### Which of the crystals that contain aluminium reaches a target effective electron mass

We search among 11 crystals that contain aluminium for one with an effective electron mass of 0.057 mₑ within 0.010 mₑ, computing one candidate at a time with PBEsol+D3(BJ) in GPAW 26.7.0.

Before the search starts, we list the minimum direct gap of each candidate from earlier calculations.

| candidate | structure | minimum direct gap (eV) |
|---|---|---|
| GaAl3N4 | P-4m2 | 3.296 |
| AlGa2Sb3 | P3m1 | 0.482 |
| ZnAlAsSe | R3m | 1.450 |
| AlGa2As3 | Imm2 | 1.063 |
| Al2Se3 | R3 | 1.293 |
| Al2S3 | R3 | 2.040 |
| AlGa2P3 | P3m1 | 1.972 |
| KAlSi | half-Heusler | 0.615 |
| Al3SbAsP | P3m1 | 0.771 |
| LiAlC | half-Heusler | 3.389 |
| Al3Sb2As | P3m1 | 0.526 |

For crystals that contain aluminium, earlier results link a larger minimum direct gap with a larger effective electron mass in most cases. The next choice relies on this.

For GaAl3N4, the first candidate, we obtain an effective electron mass of 0.368 mₑ. The result lies above the target. We move to a smaller minimum direct gap and choose AlGa2As3 (1.063 eV), which yields 0.065 mₑ. The result lies within the tolerance. We take this crystal as the answer and end the search.